Progress on screening crystals of space group R-3m that contain platinum by degree of spin polarisation near the Fermi level

Among 14 crystals of space group R-3m that contain platinum, we are looking for a degree of spin polarisation near the Fermi level of 73.11 %, within 3.00 %, calculating one candidate after another with PBEsol in VASP. From previous calculations we know the volume per atom for every candidate. Here they are:

| candidate | volume per atom (Å³) |
|---|---|
| MnPt | 14.438 |
| NiAgPt2 | 14.321 |
| MnCoPt6 | 14.553 |
| CeMg4Ag2Pt | 20.467 |
| Co2PtRh | 12.684 |
| Fe2Ni2Pt | 11.987 |
| MnAl2CoPt4 | 13.954 |
| Zr2FePt3 | 16.362 |
| Ni3Pt | 11.884 |
| Fe3Pt | 12.613 |
| Co2Ni2Pt | 11.654 |
| FePt3 | 14.289 |
| CoNi2Pt | 11.889 |
| MnAl2FePt4 | 14.185 |

Earlier results for crystals of space group R-3m that contain platinum show that those with a larger volume per atom mostly have a lower degree of spin polarisation near the Fermi level. We use this to guide the choice.

The search opens with MnCoPt6. Its degree of spin polarisation near the Fermi level is 27.80 %.

The value is too low, so we went for Co2Ni2Pt, which has a smaller volume per atom of 11.654 Å³. It gives 73.68 %.

With that, we have found the crystal we wanted, and no further candidates need checking.